We determine, with PBEsol in VASP, the strain along [100] under uniaxial stress at which Si2GeO6 (C222) attains a uniaxial stress of 2.3 GPa to within 0.2 GPa. Calculations are available only at -2, -1, +1 and +2 %.

At -2 %, the result is -2.3 GPa. With the value too low, the next step follows from physics: more stretching needs more tensile stress. Hence -1 %, giving -1.2 GPa.

From a straight line through the last two points, the target lies near +2.2 %. The run at +2 %, closest to it, yields 2.4 GPa. This meets the target of 2.3 GPa within tolerance, ending the search after three runs.